# Crystals that contain germanium selected by their band gap

Among 11 crystals that contain germanium, we search for one whose band gap equals 3.097 eV to within 0.100 eV. Each candidate is calculated in turn with PBE in ABINIT. For each candidate, the table below lists the volume per atom obtained in earlier calculations.

```
candidate         volume per atom (Å³)
GePbO4 (Cmmm)                   12.032
Ru4Si3Ge (R3)                   13.631
HfGeSn2O8 (Immm)                11.990
CsGeBr3 (R3m)                   37.871
GeSnSeS (P4/mmm)                24.157
SiGeO4 (Pnc2)                    8.626
Ge3Sn (P3m1)                    26.988
MgZnSiGeO6 (R3)                  9.707
SiGe3O8 (Pmmm)                   9.219
SiGeO4 (I4_1md)                  8.875
CaGe2 (R-3m)                    24.016
```

For crystals that contain germanium, earlier results indicate that the band gap is mostly smaller where the volume per atom is larger. This relation helps in choosing which candidate to try.

Starting with CaGe2, we obtain a band gap of 0.000 eV. Since the value is too low, we move to a crystal with a smaller volume per atom, namely SiGeO4 (Pnc2) at 8.626 Å³. Its result is 3.083 eV. Since this result falls within the tolerance, this is the crystal that was sought, found after two runs.